Identifying a crystal with a prescribed density of states near the Fermi level among films that contain aluminium

We searched among 10 films that contain aluminium for one with a density of states near the Fermi level of 0.675 states/eV per atom, within 0.020 states/eV per atom, calculating the density of states near the Fermi level with LDA in GPAW for one candidate at a time.

For each candidate, the mean nearest-neighbour distance obtained in earlier calculations is given in the table below.

```
candidate,crystal structure,film,mean nearest-neighbour distance (Å)
AlAu2(110),I4/mmm,7.0 Å,2.71
Al2CuAg(110),P4mm,8.0 Å,2.59
NbAlRu2(110),P4/mmm,4.3 Å,2.54
MnAl2Ni(110),P4/mmm,5.9 Å,2.42
Al2CoRu(001),P2_1,9.3 Å,2.40
Al3Co(111),Cu3Au type,8.6 Å,2.53
Al2Au(111),antifluorite,3.5 Å,2.50
Al4CuRh(100),I422,11.9 Å,2.47
Al3CoAu(11-20),P3m1,4.1 Å,2.43
Ta2NbAl9(100),C2/m,13.6 Å,2.65
```

Earlier results for films that contain aluminium show that those with a larger mean nearest-neighbour distance mostly have a lower density of states near the Fermi level, and this trend guided the choice among the candidates. The first candidate, Al2CuAg(110), gives a density of states near the Fermi level of 0.372 states/eV per atom. This is below the target, so we turned to a crystal with a smaller mean nearest-neighbour distance, namely Al4CuRh(100) (2.47 Å), which gives 0.448 states/eV per atom. The value falls short of the target, and we therefore selected MnAl2Ni(110), whose mean nearest-neighbour distance of 2.42 Å is smaller. Its calculation gives 0.718 states/eV per atom. A straight line through the last two results puts the target at a mean nearest-neighbour distance of about 2.43 Å. Of the candidates left, Al3CoAu(11-20) comes nearest, with 2.43 Å. It gives 0.665 states/eV per atom. Its value matches the target of 0.675 states/eV per atom within the tolerance, so this is the crystal that was sought.